We seek the biaxial strain in the (001) plane at which FeCoNiPt (Pmmm) has a strain normal to the plane of 0.9 % (tolerance 0.2 %). The strain normal to the plane is calculated with PET-OMat-S, using UPET. Restrict the search to -2, -1, +1 and +2 %, since these are the only settings at which runs can be carried out.

Starting at -2 %, the calculation gives 1.7 %. The value so far is too high. Since a crystal that is stretched in a plane usually gets thinner across it, the next setting to try is +1 %, which gives -1.0 %.

Linearly, the target would lie at about -1.1 %. The closest setting available is -1 %. It gives 0.9 %. This is within the tolerance of the target, so the search ends here.